This section seeks, among 8 crystals that contain aluminium, one whose band gap is 1.968 eV within 0.100 eV. Each candidate is calculated in turn with r2SCAN in VASP. All calculations start from structures relaxed earlier with PBE.

Already known for all candidates, the mean atomic mass is collected in the table below.

| candidate | mean atomic mass (u) |
|---|---|
| AlCoCuAs (Pmn2_1) | 56.10 |
| AlCo4Ge (P-6m2) | 55.89 |
| Al3In2As3P2 (R3m) | 59.73 |
| YAl3Ga2N6 (Cm) | 32.78 |
| Al4CuAg (P4/mmm) | 46.56 |
| Y2Al3BN6 (P3m1) | 29.47 |
| HfTa2NbAl2Co6 (P3m1) | 86.74 |
| LuAlO3 (R3m) | 49.99 |

Within crystals that contain aluminium, earlier results show that the band gap is mostly smaller where the mean atomic mass is higher. This tendency guides the selection. With AlCo4Ge as the first candidate, the result is 0.000 eV. With the value too low, YAl3Ga2N6 follows, having a lower mean atomic mass of 32.78 u. It gives 2.937 eV. A straight line through the last two results puts the target at a mean atomic mass of about 40.40 u. Of the candidates left, Al4CuAg comes nearest at 46.56 u, and it gives 0.000 eV. Taken together, the three runs narrow the expected mean atomic mass of the wanted crystal to the range between 32.78 u and 46.56 u, with 1.968 eV as the aim. None of the candidates not yet tried lies in that range, so the search stops here. The closest value obtained was 2.937 eV, for YAl3Ga2N6.